**The biaxial strain in the (001) plane at which FeNi (P4/mmm) reaches the strain normal to the plane I was after**

For FeNi (P4/mmm), I searched for the biaxial strain in the (001) plane that sets its strain normal to the plane to -0.74 %, within 0.10 %, using PBE in SIESTA. The settings available to me were limited to -1, -0.5, +0.5 and +1 %.

My first run, at -0.5 %, gives 0.52 %.

So far the value was too high. It is well established that a crystal that is stretched in a plane usually gets thinner across it, so the next setting to try was +0.5 %, and it gave -0.71 %.

That is close enough to the target of -0.74 %, so the search ends after two runs.